Finding the biaxial strain in the (0001) plane at which NaLiTaNbO6 (R3) attains a chosen band gap

This section concerns the biaxial strain in the (0001) plane needed for the band gap of NaLiTaNbO6 (R3) to reach 3.022 eV, within a tolerance of 0.004 eV. I ran vdW-DF-cx calculations in SIESTA at successive settings. Calculations can be carried out only at the following settings: -0.75, 0, +0.75 and +1.5 %.

The first run, at -0.75 %, gave 3.052 eV. Starting from an extreme setting gave a value that was too high. With every remaining setting on one side, +0.75 % was tried next, and the result was 2.991 eV.

From a linear estimate through the last two points, the target should lie at roughly -0.01 %. I chose 0 % as the nearest available setting, which gave 3.024 eV. The result agrees with the target within the tolerance, and the search was complete after three runs.